## Finding a crystal with a set band gap among crystals of space group P3m1

Among 9 crystals of space group P3m1, we looked for a band gap of 0.64 eV to within 0.02 eV, calculating one candidate at a time with revPBE+D3(BJ) in VASP 6.6.1. Structure relaxation had been done in advance, with PBE+D3(BJ). The mean atomic mass was already known for every candidate and is listed below.

| candidate | mean atomic mass (u) |
|---|---|
| GaIn3Se4 | 91.3 |
| Ga2In2Se3S | 79.8 |
| Ga2TeSe | 86.5 |
| GaIn3S4 | 67.8 |
| AlGa3In4Se6S2 | 77.1 |
| AlGaIn2Se3S | 74.4 |
| Al3GaIn4Se6S2 | 71.7 |
| SiGeN2 | 32.2 |
| GaIn3Se2S2 | 79.5 |

For crystals of space group P3m1, earlier results indicated that the band gap is mostly smaller where the mean atomic mass is higher. The choice was guided by this.

First calculated was Al3GaIn4Se6S2, with a band gap of 1.03 eV.

The value was above the target. We moved to a higher mean atomic mass and took GaIn3Se4 (91.3 u), which gave 0.44 eV.

A straight line through the last two results put the target at a mean atomic mass of about 84.7 u. The nearest remaining candidate was Ga2TeSe (86.5 u), which gave 0.22 eV.

For Ga2TeSe, the value moved away from the target, which showed that the mean atomic mass was not the only factor. We carried on with the search. Since the result was too low, we chose AlGa3In4Se6S2, with a lower mean atomic mass (77.1 u). Its result was 0.63 eV.

This was the crystal we were looking for, so the search ended after four runs.